Adjusting share of Bi replaced by Sb to reach a chosen lattice parameter c in Bi3As5Te6 (Pm)

The question was at which share of Bi replaced by Sb the lattice parameter c of Bi3As5Te6 (Pm) came to 13.96 Å, within 0.02 Å. This was answered by MACE-MPA-0 calculations in MACE. The runs were limited to 0, 33.3, 66.7 and 100 %. No other settings were possible.

Started at 66.7 %. Result: 13.72 Å.

Since the value was too low and one run gave no direction, the next run was placed at 100 %. Result: 13.64 Å.

Since the last step had gone the wrong way, a run on the other side, at 33.3 %, was made next. It gave 13.95 Å.

The search ended here, since the result was inside the tolerance. Total: three runs.

Runs, in the order made:

| share replaced (%) | c (Å) |
|---|---|
| 66.7 | 13.72 |
| 100 | 13.64 |
| 33.3 | 13.95 |